Goal: find the biaxial strain in its plane at which the minimum direct gap of InSe (single layer) reaches 0.87 eV, within 0.02 eV. Calculated with LDA in FLEUR. Relaxation was done separately, with PBE. We can compute at 0, +1, +2 and +3 % and at no other settings.

Initial setting 0 %. Got 1.32 eV. The value from the first run was too high. That run was already at an end of the available settings. So the search moves to the one side left. Next is +2 %, with 1.02 eV. A line through the last two points hits the target near +3.0 %. Closest option is +3 %. Got 0.88 eV. The result is within the tolerance. The search is finished after three runs.